Control of the mean nearest-neighbour distance of CuSn3 (C2/m) by the pressure

To find where the mean nearest-neighbour distance of CuSn3 (C2/m) equals 2.7025 Å within 0.0030 Å, we vary the pressure and calculate each setting with LDA in SIESTA 5.4.2. We compute this quantity only at 0, 2, 4 and 6 GPa.

Starting at 4 GPa, we obtain a value of 2.7202 Å. With the current value too high, we turn to 6 GPa, because pressure usually brings the atoms closer together. This run yields 2.7018 Å. This result lies within the tolerance, and the search ends. Between the runs, an interpolation gives exactly 2.7025 Å at roughly 5.92 GPa.